Adjustment of biaxial strain in the (001) plane to a target strain normal to the plane in Li2FeCoP2 (P-4m2)

The target is a strain normal to the plane of 0.3 % for Li2FeCoP2 (P-4m2), with a tolerance of 0.1 %. The biaxial strain in the (001) plane is varied between runs, each calculated with PBE in VASP 6.6.1. At settings other than -1, -0.5, +0.5 and +1 %, no runs could be done.

At +1 %, the first calculation yields −0.6 %. It is known that a crystal that is stretched in a plane usually gets thinner across it. With the current value too low, the search therefore moves to +0.5 %, where the result is −0.3 %. A straight line through the last two runs reaches the target at about −0.50 %. The nearest available setting is −0.5 %, which gives 0.3 %. This lies within the tolerance, and the search ends after three runs.